### Dependence of the band gap of CdS (wurtzite) on the thickness of a film with (10-10) faces

At what thickness of a film with (10-10) faces does the band gap of CdS (wurtzite) come to 1.39 eV, within 0.02 eV? To find out, calculations were run with vdW-DF2 in SIESTA. All structures had first been relaxed using PBE, and these calculations start from the relaxed geometries. Calculations are available only at the settings 7.3, 10.9, 14.5 and 18.1 Å.

A first calculation at 10.9 Å gives a value of 1.49 eV. Since the result is too high and its dependence on the setting is not yet known, a second calculation is made at 7.3 Å, giving 1.67 eV.

The last step went in the wrong direction, so the next run is made on the other side, at 14.5 Å. It gives 1.40 eV. The result falls within the tolerance, which ends the search after three runs.